Searching among films with (10-10) faces for a wanted surface energy

Which of 13 films with (10-10) faces has a surface energy of 2.31 J/m², within 0.08 J/m²? To find out, the surface energy is calculated for one candidate at a time with PBEsol in GPAW. Each candidate's mean nearest-neighbour distance is available from earlier calculations, and the table that follows sets these values side by side.

| candidate | crystal structure | film | mean nearest-neighbour distance (Å) |
|---|---|---|---|
| CrTe(10-10) | NiAs type | 7.0 Å | 2.741 |
| NaS(10-10) | P-62m | 17.5 Å | 2.471 |
| FeCo(10-10) | R-3m | 4.3 Å | 2.354 |
| ZnSe(10-10) | wurtzite | 3.5 Å | 2.367 |
| CuI(10-10) | wurtzite | 10.9 Å | 2.535 |
| In(10-10) | hcp | 11.6 Å | 3.214 |
| MgSn2Br6(10-10) | P-31m | 12.3 Å | 2.714 |
| In3Ni2(10-10) | P-3m1 | 3.8 Å | 2.479 |
| CaGe2(10-10) | P6_3mc | 6.9 Å | 2.699 |
| Ti3Be2Ga(10-10) | P-3m1 | 11.0 Å | 2.467 |
| Al3CoNi2(10-10) | P-3m1 | 7.0 Å | 2.378 |
| ZrSiC2(10-10) | P6_3mc | 14.2 Å | 1.943 |
| In2BiTe3(10-10) | P-3m1 | 15.3 Å | 3.032 |

For films with (10-10) faces, earlier results suggest that the mean nearest-neighbour distance and the surface energy tend to move in opposite directions: a larger mean nearest-neighbour distance mostly comes with a lower surface energy. This guides the choice of candidates.

For the first candidate, CaGe2(10-10), the surface energy is found to be 0.91 J/m². Being below the target, the result points toward a smaller mean nearest-neighbour distance, so we calculate FeCo(10-10) (2.354 Å) and find 2.77 J/m². A straight line through the last two results puts the target at a mean nearest-neighbour distance of about 2.439 Å. Of the candidates left, Ti3Be2Ga(10-10) comes nearest, at 2.467 Å, and it gives 2.28 J/m². Because this result meets the target of 2.31 J/m² within the tolerance, this crystal is the one the search was after.